**Selecting from crystals that contain nickel by density of states near the Fermi level**

The task: find one of 11 crystals that contain nickel whose density of states near the Fermi level is 0.19 states/eV per atom, within 0.02 states/eV per atom. We calculate candidates one by one with SCAN in VASP. The geometries are those relaxed with LDA, not with the method used for the values. We already know the mean atomic mass for each candidate:

```json
[
  {"candidate": "NiRu (R-3m)", "mean atomic mass (u)": 79.9},
  {"candidate": "NiIr2Si6 (Immm)", "mean atomic mass (u)": 68.0},
  {"candidate": "Ni4Si3Ge (R3)", "mean atomic mass (u)": 49.0},
  {"candidate": "Fe2CoNiB2 (Fmm2)", "mean atomic mass (u)": 41.8},
  {"candidate": "NiHO2 (Cmcm)", "mean atomic mass (u)": 22.9},
  {"candidate": "Ni3PdSiGe3 (Pm)", "mean atomic mass (u)": 66.1},
  {"candidate": "NiCu3As2 (P-4m2)", "mean atomic mass (u)": 66.5},
  {"candidate": "Co2NiSi6 (Immm)", "mean atomic mass (u)": 38.3},
  {"candidate": "FeCoNi4Pt2 (Pmmm)", "mean atomic mass (u)": 92.5},
  {"candidate": "NiPtSi2 (Pmn2_1)", "mean atomic mass (u)": 77.5},
  {"candidate": "NiSi (P4/mmm)", "mean atomic mass (u)": 43.4}
]
```

We draw on earlier results for crystals that contain nickel. In these, a higher mean atomic mass mostly means a higher density of states near the Fermi level. That steers the choice.

Candidate one is NiIr2Si6. The calculation gives 0.24 states/eV per atom. This is too high. So we pick a crystal with a lower mean atomic mass: NiCu3As2, with 66.5 u. It gives 0.38 states/eV per atom. The rule of thumb fails for NiCu3As2. Its value moves the wrong way. The mean atomic mass explains only part of the trend. The search continues. We need a lower value, so we move to a lower mean atomic mass. NiSi has 43.4 u and gives 0.36 states/eV per atom. Too high. Co2NiSi6 has a lower mean atomic mass, 38.3 u. Its result is 0.20 states/eV per atom. This is within the tolerance of the target, and the search stops after four runs.